Among 11 crystals of three elements, we seek a band gap of 0.95 eV, within 0.20 eV. Each trial is one HSE06 calculation in the unnamed plane-wave code. Before these calculations, the crystal structures were relaxed with PBEsol. The candidates, with their known mean atomic mass:

| candidate | mean atomic mass (u) |
|---|---|
| LiCuS (P4_2/mmc) | 34.18 |
| MnCr2O4 (spinel) | 31.85 |
| SnC3O8 (C2) | 23.56 |
| Si3GeO8 (P3m1) | 23.74 |
| MnCo2Sn (Heusler) | 72.88 |
| FeSeO4 (Cmcm) | 33.14 |
| HfTiO4 (P4/mmm) | 48.39 |
| ZrTiO4 (Pmma) | 33.85 |
| BaTaO3 (cubic perovskite) | 73.26 |
| Al2BN3 (P3m1) | 17.80 |
| Ni2PBr (P-4m2) | 57.07 |

Use the trend found earlier for crystals of three elements: a higher mean atomic mass mostly means a smaller band gap.

1. The search begins with MnCo2Sn, giving 0.00 eV.
2. Since the value is too low, Ni2PBr follows, its mean atomic mass being lower at 57.07 u. It yields 0.95 eV.

This is the crystal sought, found after two runs.